The task is to find the biaxial strain in the (001) plane that brings the volume per atom of TiAlCoPt (Pmmm) to 13.84 Å³, within 0.02 Å³. Each run is a calculation with PBE in VASP. Runs are possible at -2.4, -1.6, -0.8 and 0 %, and at no other setting.

At 0 %, the starting point, the value is 14.08 Å³. The current value is too high. We recall that stretching a crystal usually gives it more volume. This points to -0.8 % as the next setting, and the calculation gives 13.96 Å³. A linear estimate from the last two results points to about -1.60 %. We take the closest setting, -1.6 %, and obtain 13.84 Å³. The result is close enough to 13.84 Å³. The search is complete after three runs.